Aim of this series: pick out, from 9 crystals of space group P-62c, a crystal with a shear modulus of 30 GPa within 4 GPa, calculating one candidate at a time with PBEsol in the unnamed plane-wave code. Values of formation energy from earlier calculations, one per candidate:

| candidate | formation energy (eV/atom) |
|---|---|
| Ta2NbP3 | -0.43 |
| BaScBO3F2 | -3.34 |
| Ca3Ag3AsP2 | -0.81 |
| BaGaBO3F2 | -2.85 |
| Mo3AsP2 | -0.59 |
| Mo3As2P | -0.43 |
| BaAlBO3F2 | -3.22 |
| Ta2NbN3 | -1.34 |
| BaInBO3F2 | -2.71 |

Guide for the choice: in earlier results for crystals of space group P-62c, those with a higher formation energy mostly also had a higher shear modulus.

Started with Ca3Ag3AsP2, which gave 46 GPa. Since the value was too high, the next candidate needed a lower formation energy. Ta2NbN3, at -1.34 eV/atom, was run and gave 191 GPa. Contrary to the guide, Ta2NbN3 gave a result further from the target, which showed that the formation energy was not all that counted. Search continued. To bring the value down toward the target, a lower formation energy was tried: BaScBO3F2, at -3.34 eV/atom, which gave 32 GPa. That matched the target of 30 GPa within the tolerance, and the search among crystals stopped here.